A value of the pressure is looked for at which the lattice parameter a of Ge8Se5S3 (C2/m) lies within 0.006 Å of 13.559 Å. The calculations are done in UPET 0.3.1 with PET-OMat-S. It should be kept in mind that runs are possible at 0, 0.5, 1 and 1.5 GPa and at no other settings.

A value of 13.675 Å is found in the first run, which is made at 0 GPa. A value that is too high has been obtained. As pressure usually shortens the lattice parameters, the next run is made at 1 GPa. This run yields 13.595 Å. By a linear estimate through the last two points, about 1.45 GPa would be needed. The run is therefore made at 1.5 GPa, the nearest available setting, and gives 13.558 Å. This is within the tolerance, so the search is complete.